The target is a refractive index at 589 nm with excitons of 1.782, with a tolerance of 0.020, among 12 crystals that contain oxygen. Each candidate is calculated separately with G0W0+BSE in VASP 6.6.1. Before these calculations, the structures had been relaxed with r2SCAN. Here is the mean atomic mass for all candidates, which was known beforehand.

| candidate | mean atomic mass (u) |
|---|---|
| MgMoO4 (I4_1/a) | 30.7 |
| HfZnO3 (R-3) | 58.4 |
| WSnO5 (C2) | 54.6 |
| GeO2 (P3_121) | 34.9 |
| Ga2O3 (C2/m) | 37.5 |
| HfSiO4 (F-43m) | 45.1 |
| LaAlO3 (R-3c) | 42.8 |
| HfO2 (Pca2_1) | 70.2 |
| Si3GeO8 (Pmmm) | 23.7 |
| ZrHf2GeO8 (C2/m) | 54.1 |
| BaSrZr2O6 (I-42m) | 50.3 |
| LiInO2 (I4_1/amd) | 38.4 |

In earlier results for crystals that contain oxygen, the mean atomic mass and the refractive index at 589 nm with excitons mostly rise together. A higher mean atomic mass therefore points to a higher refractive index at 589 nm with excitons, and that guides the choice.

1. Starting with Ga2O3, the calculated refractive index at 589 nm with excitons is 1.940.
2. The result is above the target, so I moved to a crystal with a lower mean atomic mass, namely MgMoO4 at 30.7 u. It gives 2.127.
3. The value for MgMoO4 went away from the target despite its mean atomic mass, so that property alone does not settle it. The search goes on from here. To bring the value down, the next candidate has a lower mean atomic mass: Si3GeO8 (23.7 u). The result is 1.782.

That matches the target within the tolerance, so the search stops with this crystal.